The task is to find, among 12 crystals that contain mercury, a crystal with a band gap of 2.1 eV, within 0.1 eV. Candidates are calculated one after another with HSE06 in VASP. The calculations use structures that had previously been relaxed with PBEsol. The following table gives the known mean atomic mass of every candidate.

```
candidate      structure  mean atomic mass (u)
HgS            rock salt                   116
ZnCd2HgSe3S           Pm                    95
Hg3Pb3TeSe2S3       P31m                   134
Ga2HgS4             Aem2                    67
Cd4HgTe5             R3m                   129
Cd3HgS4               Cm                    83
BaHgF4              R-3m                    69
ZnCd3Hg4Te8           Cm                   139
HgAl2Se4             I-4                    81
Cd2HgTe3            P3m1                   135
HgTe            wurtzite                   164
HgP2            P6_3/mmc                    88
```

Earlier results for crystals that contain mercury show that those with a higher mean atomic mass mostly have a smaller band gap. This guides the choice of the next candidate.

We begin with HgP2, which gives 0.3 eV. The result falls short of the target. The next candidate therefore has a lower mean atomic mass: Ga2HgS4 (67 u), which gives 2.1 eV. This crystal is therefore the one that was sought, and the search ends here.